Problem: for SiO2 (P6_222), which biaxial strain in the (10-10) plane brings the volume per atom to 14.119 Å³ within 0.020 Å³? Each trial is a rigid-ion Morse calculation in LAMMPS. We may compute the crystal at -1, 0, +1 and +2 % and at no other setting.

At 0 %, the first run gives 13.846 Å³. The value is too low. We know that stretching a crystal usually gives it more volume, so +2 % is the setting to try, and it yields 14.119 Å³. The result meets the target 14.119 Å³ within the tolerance, so no further run is needed.